This section follows a search for the biaxial strain in the (0001) plane that brings the basal-plane lattice thermal conductivity at 300 K of CaMg2Sb2 (P-3m1) to 4.72 W/(m K), with a tolerance of 0.05 W/(m K), based on PBEsol runs in VASP 6.6.1. Runs are available at 0, +1, +2 and +3 % and at no other settings, which means the setting in question can only be one of these.

At +3 %, the first value obtained is 4.00 W/(m K). With the first run placed at an extreme setting and its result too low, the remaining choices all lay on one side of it. The search therefore continued with +1 %, and the result there was 4.74 W/(m K).

This lies within the tolerance, so the search ends here after two runs. Between the runs, a value of exactly 4.72 W/(m K) would correspond to about +1.05 %.